**Search among films with (110) faces for a crystal with a given ionisation energy**

Calculations with LDA in VASP were run on one candidate at a time to find which of 9 films with (110) faces had an ionisation energy of 6.931 eV, within 0.100 eV. The crystal structures had been relaxed with PBEsol before these calculations.

Earlier calculations had already given band gap for every candidate. These values are listed below.

| candidate | crystal structure | film | band gap (eV) |
|---|---|---|---|
| SiGeO4(110) | I4_1md | 8.6 Å | 2.9 |
| InN(110) | zinc blende | 7.1 Å | 0.6 |
| SiS2(110) | I-42d | 13.6 Å | 2.4 |
| Ca2ZnN2(110) | I4/mmm | 10.0 Å | 0.9 |
| SnPb4Se5(110) | I4/mmm | 12.1 Å | 0.6 |
| MgZnTe2(110) | – | 11 Å, Te at the surface | 2.0 |
| Cu4SO(110) | P-43m | 6.4 Å | 0.6 |
| CuCl(110) | zinc blende | 9.4 Å | 1.1 |
| Li3ICl2(110) | I4/mmm | 13.7 Å | 4.5 |

For films with (110) faces, earlier results indicated that ionisation energy mostly rose with band gap, with a larger band gap giving a higher ionisation energy. Candidates were chosen accordingly.

For the first candidate, InN(110), the calculated ionisation energy was 5.607 eV. The value was too low. The search moved to a larger band gap with MgZnTe2(110) (2.0 eV), which gave 5.663 eV. Being too low, the value called for a crystal with a larger band gap. SiGeO4(110), at 2.9 eV, was chosen and gave 8.799 eV. The last two results, joined by a straight line, suggested a band gap of about 2.4 eV. The next run was therefore for SiS2(110), at 2.4 eV, and gave 6.893 eV. With a result within the tolerance around the target of 6.931 eV, this crystal was taken as the match after four runs.